Exercise: screening crystals that contain antimony for a target elastic constant C11

Our target is an elastic constant C11 of 106 GPa, with a tolerance of 3 GPa. The candidates are 13 crystals that contain antimony. We compute their elastic constants C11 one by one with PET-OMat-S in UPET 0.3.1.

We already know the volume per atom for every candidate from earlier calculations. They are collected in the following table.

| candidate | structure | volume per atom (Å³) |
|---|---|---|
| Al5Bi2Sb3 | R3m | 31.50 |
| Ga5Sb2P3 | R3m | 24.39 |
| Al4Ga4Sb5As3 | P3m1 | 27.63 |
| Al3Ga2SbAs4 | I-4m2 | 24.93 |
| B6Sb5P | P3m1 | 17.24 |
| AlSb2P3 | I-4m2 | 25.98 |
| Al3BiSbP | P3m1 | 27.84 |
| AlGa4Sb3As2 | R3m | 27.62 |
| Al2GaSb3 | P3m1 | 30.16 |
| Mg6SbPN2 | P4/mmm | 15.73 |
| In3Sb2P | P3m1 | 33.09 |
| Si3Sb4 | P6_3/m | 32.97 |
| AlGaSbN | R3m | 18.38 |

Earlier results for crystals that contain antimony show a trend. Those with a larger volume per atom mostly have a lower elastic constant C11. We use this to guide the choice.

The search begins with B6Sb5P, which gives 223 GPa. Too high. Next comes Si3Sb4, with a larger volume per atom of 32.97 Å³. It yields 45 GPa. A linear estimate from the last two results suggests a volume per atom of about 27.58 Å³. Among those left, AlGa4Sb3As2 is nearest, at 27.62 Å³. Its result is 94 GPa. We draw a straight line through the last two results. It reaches the target near a volume per atom of 26.31 Å³. The closest candidate left is AlSb2P3 (25.98 Å³), which gives 67 GPa. For AlSb2P3, the value went the wrong way. So the volume per atom does not fully determine the outcome. The search goes on. We are below the target. We therefore move to a smaller volume per atom. The candidate AlGaSbN has 18.38 Å³ and gives 116 GPa. That value is too high. A larger volume per atom should help, so we try Ga5Sb2P3 (24.39 Å³). The result is 104 GPa. The tolerance is met. We have found the crystal after six runs.